Finding the strain along [100] under uniaxial stress that gives SiGe3O8 (P2) a chosen electronic permittivity

At what strain along [100] under uniaxial stress does the electronic permittivity of SiGe3O8 (P2) reach 4.380, to within 0.007? We answer this with calculations using PBE in VASP. The choice is restricted to 0, +1.5, +3 and +4.5 %, since these are the only settings at which a run can be made.

The first run, at +4.5 %, gives 4.481.

Starting at an end of the range gave a value that was too high. That leaves a single direction to search in, and the next choice is +3 %. It yields 4.425.

A straight line through the last two runs reaches the target at about +1.8 %. The nearest setting available is +1.5 %, which gives 4.380.

This meets the tolerance, and no further runs are needed.